**Crystals of space group P4/mmm that contain selenium and the search for a wanted Young's modulus**

Using PET-OMat-S in UPET 0.3.1, we calculate the Young's modulus of 12 crystals of space group P4/mmm that contain selenium one after the other until one reaches 37.9 GPa within 2.0 GPa.

For each candidate, the formation energy is already known from previous calculations. The table collects these values.

| candidate | formation energy (eV/atom) |
|---|---|
| Ba2NbAlSe6 | -1.1475 |
| Ba2Sr2TeSe3 | -1.9390 |
| AlTlSeS | -0.2415 |
| SnPbSe2 | -0.4982 |
| RbSr3AsSe2 | -1.2918 |
| ZrVSe4 | -0.6716 |
| K3BaSe2Br | -1.4780 |
| ScAgSe2 | -0.9516 |
| Ge2SeS | -0.1877 |
| LiPSe2 | -0.3488 |
| GePb3Se4 | -0.4407 |
| PtGeTeSe | -0.1365 |

Earlier calculations on crystals of space group P4/mmm that contain selenium reveal a trend: the crystals with a higher formation energy mostly show a higher Young's modulus as well. The search follows this trend.

For SnPbSe2, our first candidate, the calculation yields 58.3 GPa. Since the result exceeds the target, the next candidate has a lower formation energy. We take ScAgSe2 (-0.9516 eV/atom) and find 58.2 GPa. Too high a value calls for a lower formation energy. With -1.2918 eV/atom, RbSr3AsSe2 fits, and its calculation yields 38.8 GPa. The result meets the target of 37.9 GPa, so this crystal is the one sought.